Among 12 crystals of three elements, we looked for a crystal whose maximum zone-centre phonon frequency without LO shift came to 666.5 cm⁻¹, to within 20.0 cm⁻¹, running PBEsol in Quantum ESPRESSO for one candidate at a time. Here is the bulk modulus for each candidate, as known from earlier calculations.

```
candidate	structure	bulk modulus (GPa)
Sr2IN	R-3m	46.87
Mg3Se2S	I-4m2	50.85
Cd3BN3	P4/mmm	117.50
Li2GaRh	F-43m	92.48
MgGeO2	R-3m	136.38
HfSnO3	cubic perovskite	179.32
B2SbP	R3m	128.89
Cs2IBr	P4/mmm	10.66
InAlSb2	P-4m2	48.75
ScAlN2	P3m1	162.35
TiGaCu2	Heusler	151.69
ZnGeN2	I-42d	182.57
```

Earlier results for crystals of three elements showed that those with a higher bulk modulus mostly had a higher maximum zone-centre phonon frequency without LO shift. We used that to guide the choice. The search began with InAlSb2, at 305.6 cm⁻¹. With the result below the target, we chose Li2GaRh, which had a higher bulk modulus at 92.48 GPa, and got 443.2 cm⁻¹. Joining the last two results with a straight line, we put the target at a bulk modulus of roughly 163.45 GPa. We took ScAlN2, the closest one left at 162.35 GPa, and got 660.3 cm⁻¹. So this was the crystal we had been looking for.